LDA calculations in CP2K are used to find the biaxial strain in the (0001) plane that gives Mg2ZnO3 (P-3m1) an in-plane stress of -4.237 GPa. A result within 0.800 GPa counts as a match. Only -2, -1, +1 and +2 % can be used as settings.

Starting at -2 % gives a value of -8.403 GPa.

So far the result is too low. Since more stretching needs more tensile stress, the search moves to -1 %. The value there is -4.029 GPa.

The search ends here, after two runs. The result is within the tolerance.

By interpolation, exactly -4.237 GPa corresponds to about -1.05 %.